The pressure at which HfSiC2 (P6_3mc) attains a prescribed change in volume per atom

The question considered here is which pressure brings the change in volume per atom of HfSiC2 (P6_3mc) to -3.9 %, to within 0.2 %. It is answered by calculations in VASP with PBEsol. Runs were possible at 2.5, 5, 7.5 and 10 GPa only, and the discussion below is confined to these settings.

The first calculation, at 5 GPa, gives -2.7 %. The value lies above the target. To establish the direction of the dependence, the calculation is repeated at 7.5 GPa, where the result is -3.9 %. The deviation from the target is within the tolerance. The search is accordingly complete after two runs.